We look for a crystal among 16 crystals of three elements whose c-axis lattice thermal conductivity at 300 K is 42 W/(m K), to within 3 W/(m K). Each candidate is calculated in turn, using PBEsol in Quantum ESPRESSO. For each candidate, the transverse speed of sound is already available from earlier calculations. These values are collected in the following table.

| candidate | transverse speed of sound (km/s) |
|---|---|
| Sc2InN3 (P-3m1) | 4.609 |
| Sc2AlN3 (P-3m1) | 6.096 |
| Al2InN3 (P-3m1) | 5.062 |
| LaScO3 (P-6m2) | 2.974 |
| GaAlN2 (R-3m) | 5.543 |
| GaAlN2 (P-4m2) | 4.848 |
| AlInO3 (R3m) | 3.910 |
| AlIn2N3 (P-3m1) | 3.967 |
| Al2InN3 (I-4m2) | 4.239 |
| Al3As2P (I-4m2) | 3.561 |
| AlCuO2 (R-3m) | 4.029 |
| Al3Sb2As (I-4m2) | 2.781 |
| Na2HgO2 (I4/mmm) | 1.988 |
| RbLaSe2 (R-3m) | 2.031 |
| Sr2IN (R-3m) | 2.358 |
| AlBN2 (P3m1) | 6.571 |

Earlier results for crystals of three elements show that those with a higher transverse speed of sound mostly have a higher c-axis lattice thermal conductivity at 300 K. This trend guides the choice of candidates.

First, Sc2AlN3 is calculated. The result is 22 W/(m K).

Too low, so we move to a higher transverse speed of sound. The candidate is AlBN2, at 6.571 km/s. The calculation yields 42 W/(m K).

The tolerance is met by this crystal. The search took two runs in total.